At which biaxial strain in the (001) plane does the in-plane stress of HfSiC2 (P-4m2) reach -4.5 GPa, within 0.4 GPa? Calculations with PET-MAD-S 1.6 in UPET answer this. Runs can only be done at -2, -1, +1 and +2 %. Nothing in between is available.

At +1 %, the first calculation yields 1.8 GPa. The value so far is too high. Since more stretching needs more tensile stress, the next run moves to -1 %, which gives -2.0 GPa.

A straight line through the two latest runs crosses the target at about -2.3 %. The run at -2 %, nearest to this, gives -4.4 GPa. That is close enough to the target of -4.5 GPa, so the search stops here after three runs.